The question is at which strain along the line at right angles to a shortest lattice vector under uniaxial stress the band gap of WMoS4 (single layer) comes to 1.810 eV, within 0.008 eV. It is settled by LDA calculations run in Quantum ESPRESSO. Relaxation was done separately, with PBEsol, ahead of these calculations. Calculations are available at 0, +1, +2 and +3 % and at no other settings.

At +3 % the result is 1.643 eV. Result too low at the extreme setting used first. Only one side is left to try, starting with +2 %: 1.730 eV. A straight line through the last two runs reaches the target at about +1.1 %. The nearest available setting is +1 %, which gives 1.772 eV. By a straight line through the last two points, the target lies at about +0.1 %. The run at 0 %, the closest setting available, gives 1.811 eV. The run at 0 % gives 1.811 eV, which meets the target. Total: four runs.